# Locating a target electron affinity among films that contain cadmium

Among 16 films that contain cadmium, the search is for one with an electron affinity of 4.01 eV within 0.04 eV, using PBE calculations in VASP 6.6.1, one candidate at a time. Listed below is the band gap of every candidate, as obtained in earlier calculations.

```
candidate	crystal structure	film	band gap (eV)
MgCdS2(11-20)	R-3m	15.2 Å	0.87
Zn3CdHg2Se6(010)	Cm	19.0 Å	0.63
ZnCd2S3(11-20)	P3m1	6.1 Å	1.92
MgCdSe2(11-20)	P3m1	6.5 Å	2.16
Mg4CdO5(010)	Immm	6.6 Å	2.13
Cd2AsBr(11-20)	P3m1	4.5 Å	1.82
CdHgTeS(11-20)	R3m	8.9 Å	0.98
Cd5Se4S(11-20)	R3m	6.5 Å	1.51
Cd5Te4S(11-20)	R3m	9.2 Å	1.36
MgCd2O3(11-20)	P3m1	7.0 Å	1.09
Cd2SeS(100)	Pmn2_1	8.6 Å	1.51
CdZnS2(10-10)	P6_3mc	3.5 Å	2.02
MgCd3Te2Se2(11-20)	P3m1	6.8 Å	1.80
Mg4CdSe5(11-20)	R3m	4.3 Å	2.76
Cd5Se2S3(11-20)	R-3m	4.0 Å	1.07
Zn2Cd3TeSe4(010)	Cm	8.6 Å	1.47
```

The choice draws on earlier results for films that contain cadmium: those with a larger band gap mostly show a smaller electron affinity.

1. For MgCdSe2(11-20), the first candidate, the electron affinity comes out as 3.82 eV.
2. Since the result is below the target, the next candidate has a smaller band gap. The choice is ZnCd2S3(11-20) (1.92 eV), which gives 4.03 eV.

With this result, the crystal sought has been found.